Which of 15 sheets that contain antimony has an electron affinity of 4.576 eV, within 0.030 eV? I calculate the electron affinity with r2SCAN+D3(BJ) in GPAW, one candidate at a time.

Earlier calculations give the band gap of each candidate, listed in the table below.

```
candidate                        form  band gap (eV)
SbAsI6                   single layer           2.29
Sb6Te7Se2                single layer           0.92
BiSb5Te9                 single layer           0.94
Sb2TeSe2      turned 180°, Se over Te           0.77
SbAsO4                       2 layers           3.98
Bi3SbTe6                 single layer           1.14
AgSbP2Se6                single layer           1.62
Sb2Se3                   single layer           0.79
Sb4Te5Se                     3 layers           0.44
SbBr3                        4 layers           2.95
In2Bi2Sb2Te9             single layer           0.51
BiSb3Te2Se4              single layer           1.13
BiSb3Te6                 single layer           0.99
BiSbTeSe2                single layer           1.14
Bi2Sb2Te5Se                  2 layers           0.63
```

Within sheets that contain antimony, the earlier data show that a larger band gap usually means a smaller electron affinity. This guides which crystal I look at next.

I begin the search with Bi3SbTe6 and obtain an electron affinity of 4.271 eV.

Since the value is too low, I choose a crystal with a smaller band gap, namely In2Bi2Sb2Te9 at 0.51 eV. Its result is 4.742 eV.

The linear estimate from the last two results is a band gap of about 0.73 eV. Among the remaining crystals, Sb2TeSe2 with 0.77 eV is nearest, and its result is 4.586 eV.

So this is the crystal the search was after, and I stop here.